A search for a target density of Ga3AlAs4 (P3m1) by adjusting the strain along [0001] under uniaxial stress

Calculations with GFN1-xTB in tblite are used to find the strain along [0001] under uniaxial stress at which Ga3AlAs4 (P3m1) has a density of 4.72 g/cm³, to within 0.01 g/cm³. The choice is limited to 0, +1.2, +2.4 and +3.6 %, because runs were possible only at these settings.

The search begins at 0 %, and the result there is 4.75 g/cm³.

Up to this point the value was too high. It is known that stretching a crystal usually lowers its density, so the search moved to +1.2 % and obtained 4.71 g/cm³.

This meets the target within the tolerance, which ended the search.